### Determination of the biaxial strain in the (110) plane at which NaLaTi2O6 (P4/mmm) attains a target mean nearest-neighbour distance

The aim is to find the biaxial strain in the (110) plane at which the mean nearest-neighbour distance of NaLaTi2O6 (P4/mmm) equals 2.1152 Å to within 0.0010 Å. Calculations were performed with PBE in GPAW. Calculations are available only at -1, 0, +1 and +2 %.

The search starts at 0 %, with a result of 2.0993 Å.

Because stretching a crystal usually moves its atoms apart and the present value is too low, setting +1 % was taken next. It gave 2.1069 Å.

Drawing a straight line through the last two points places the target at about +2.1 %. The run at +2 %, the nearest available setting, gives 2.1147 Å.

This value lies within the tolerance of the target, and the search stops here.